# BaO (rock salt): mean nearest-neighbour distance against pressure

At which pressure does the mean nearest-neighbour distance of BaO (rock salt) reach 2.713 Å, within 0.003 Å? Calculations with LDA in SIESTA 5.4.2 answer this. The runs are limited to 0, 1.5, 3 and 6 GPa.

We start at 0 GPa. The result is 2.728 Å.

So far the result is too high. Since pressure usually brings the atoms closer together, the next run uses 3 GPa. The result is 2.699 Å.

A straight line through the last two runs reaches the target at about 1.6 GPa. The nearest available setting is 1.5 GPa. It gives 2.713 Å.

This result meets the target. The search stops after three runs.